For CaOsSeO2 (P4/mmm), the lattice parameter c is to be brought to 5.121 Å, within 0.020 Å, by choice of pressure. Each run is a calculation with PBE in GPAW. The calculations are restricted to the settings 0, 3, 6, 9 and 12 GPa.

At 0 GPa, the first run yields 5.560 Å. The value so far is too high. Since pressure usually shortens the lattice parameters, the next run uses 6 GPa. It gives 5.349 Å. A straight line through the last two runs reaches the target at about 12.5 GPa. The nearest available setting is 12 GPa, which gives 5.119 Å. This meets the target: at 12 GPa, the value is 5.119 Å. The search took three runs.